Finding the biaxial strain in the (0001) plane that gives MgTe (wurtzite) a wanted mean nearest-neighbour distance

At which biaxial strain in the (0001) plane does the mean nearest-neighbour distance of MgTe (wurtzite) reach 2.7650 Å, within 0.0020 Å? We answer this with SevenNet-0+D3(BJ) calculations in SevenNet. The choice is limited to -3.6, -2.4, -1.2 and 0 %, the only settings at which runs can be made.

A first run at -2.4 % gives 2.7528 Å.

The value is too low. Since stretching a crystal usually moves its atoms apart, the next setting to try is -1.2 %, which gives 2.7649 Å.

The result is within the tolerance, so no more runs are needed. The search took two runs.